At what share of Ti replaced by Sn would the density of HfTi3O8 (P3m1) reach 2.748 g/cm³, within 0.050 g/cm³? Calculations with PBE in ABINIT were used to find out. Only a fixed set of settings was available for the simulations: 0, 33.3, 66.7 and 100 %.

A first calculation at 66.7 % yielded 2.877 g/cm³. The first value was too high. Without knowing which way to move, we ran a second calculation at 33.3 %, which gave 2.649 g/cm³. No setting hit the mark. The neighbours 33.3 % and 66.7 % bracketed 2.748 g/cm³, yet both missed by more than the tolerance allowed. Of the two, 33.3 % came closest, with 2.649 g/cm³, and a straight line through both results crossed the target near 48 %.